This run series determines the share of Cd replaced by Mg at which the lattice parameter a of CdO (rock salt) reaches 4.530 Å, within 0.030 Å. Each run is an r2SCAN calculation in VASP 6.6.1. Runs are possible only at the following settings: 0, 25, 50, 75 and 100 %.

A first calculation is made at 100 %. It returns 4.195 Å. The first run used the setting at one end of the range, and its value is too low. Only settings on one side of it remain. The next run uses 75 %. It gives 4.393 Å. The linear estimate through the two latest points is 58 %. Rounded to an available setting, this is 50 %. The calculation there gives 4.532 Å. The result is close enough to the target. The search finishes after three runs.